We want the pressure at which SiCO4 (C222_1) has a lattice parameter b of 6.1017 Å, to within 0.0200 Å, and we find it with PBE calculations in GPAW 26.7.0. Runs are possible at 0, 5, 10 and 15 GPa, and at no other settings.

At 0 GPa, the first calculation comes out at 6.3415 Å.

With the current value too high, we can use a simple physical fact. Pressure usually shortens the lattice parameters. Following this, the search moves to 10 GPa and obtains 6.0917 Å.

This is close enough to the target of 6.1017 Å, and the search stops.

Interpolated between the runs, the precise point for 6.1017 Å lies near 9.60 GPa.